At which biaxial strain in the (010) plane does the density of Y3BiSe2O4 (Amm2) come to 6.579 g/cm³, within a tolerance of 0.010 g/cm³? This is established through calculations with PBEsol using VASP 6.6.1. Results can be obtained at -1, -0.5, 0, +0.5 and +1 %, and at no other settings.

The starting point is -1 %, which gives 6.768 g/cm³. It is known that stretching a crystal usually lowers its density. As the value at this stage is too high, the search proceeds to -0.5 %, which gives 6.718 g/cm³. A straight line fitted to the last two values meets the target at approximately +0.89 %. The run at +1 %, the setting closest to this estimate, returns 6.573 g/cm³. The value falls within the accepted tolerance, which brings the search to an end after three runs.